### Among films with (11-20) faces that contain selenium: finding a crystal with a given minimum direct gap

The task was to find a crystal with a minimum direct gap of 1.01 eV, within 0.05 eV, among 8 films with (11-20) faces that contain selenium. Calculations used PBEsol in Quantum ESPRESSO 7.5, one crystal after another. We started from earlier results. The table gives the mean nearest-neighbour distance for each candidate.

```
candidate           crystal structure   film  mean nearest-neighbour distance (Å)
Cd2Hg2Te3Se(11-20)               P3m1  4.5 Å                               2.6741
ZnCd3Se4(11-20)                  P3m1  8.4 Å                               2.5176
SnPb2Te2Se(11-20)               P-3m1  8.9 Å                               2.9054
Mg2SeS(11-20)                    R-3m  9.4 Å                               2.5461
InAgSeS(11-20)                    R3m  3.8 Å                               2.3680
Cd2HgTe2Se(11-20)                P3m1  9.0 Å                               2.6869
MgHg2SeS2(11-20)                 P3m1  4.2 Å                               2.3881
ZnCdSe2(11-20)                   P3m1  8.3 Å                               2.4513
```

Among films with (11-20) faces that contain selenium, a larger mean nearest-neighbour distance had mostly gone with a smaller minimum direct gap in earlier results. We used this to choose.

First came ZnCdSe2(11-20). Its minimum direct gap was 1.75 eV. That was too high. So a crystal with a larger mean nearest-neighbour distance came next: Cd2Hg2Te3Se(11-20), with 2.6741 Å. It gave 1.77 eV. The result for Cd2Hg2Te3Se(11-20) moved away from the target. This went against the rule of thumb. So mean nearest-neighbour distance was not all that counted. The search went on. Since the result is too high, we pick a crystal with a larger mean nearest-neighbour distance, namely SnPb2Te2Se(11-20) (2.9054 Å), and get 0.72 eV. The result was below the target. We chose Cd2HgTe2Se(11-20), whose mean nearest-neighbour distance was smaller at 2.6869 Å. It gave 1.02 eV. This crystal met the target of 1.01 eV. The search ended.